## Choice of the pressure for a given mean nearest-neighbour distance of InAuTeSe (P3m1)

The aim is to find the pressure at which InAuTeSe (P3m1) has a mean nearest-neighbour distance of 2.5978 Å, to within 0.0040 Å. Calculations use SevenNet-l3i5 in SevenNet. The available settings are 0, 2, 4 and 6 GPa. No other settings can be run.

At 0 GPa, the first run gives 2.6808 Å. The value so far is too high. Since pressure usually brings the atoms closer together, the next setting is 2 GPa. It gives 2.6501 Å. A linear estimate from the last two runs puts the target near 5.4 GPa. We run at 6 GPa, the closest setting, and get 2.5962 Å. This lies within the tolerance. The search stops here, after three runs.